Aim: find the biaxial strain in the (111) plane at which PbSe (rock salt) has a volume per atom of 27.31 Å³ (tolerance 0.02 Å³). Method: LDA, run in GPAW. Calculations are limited to the settings -1, -0.5, 0, +0.5 and +1 %.

Began at 0 % and got 27.42 Å³. The result is too high, and stretching a crystal usually gives it more volume. Moved to -0.5 % accordingly, which gives 27.30 Å³. Inside the tolerance, so search finished. Total: two runs.